**Finding the pressure that gives YNbCS (R3m) the density I want**

To find the pressure at which YNbCS (R3m) has a density of 6.174 g/cm³ (within 0.010 g/cm³), I ran a series of PBEsol calculations with GPAW 26.7.0. Keep in mind that the available settings are limited to 0, 1.5, 3 and 6 GPa.

Starting at 0 GPa, the calculation yields 6.111 g/cm³. The value so far is too low, and since pressure raises the density, the next setting to try is 1.5 GPa, which gives 6.168 g/cm³. That meets the target within the tolerance, so we can stop here.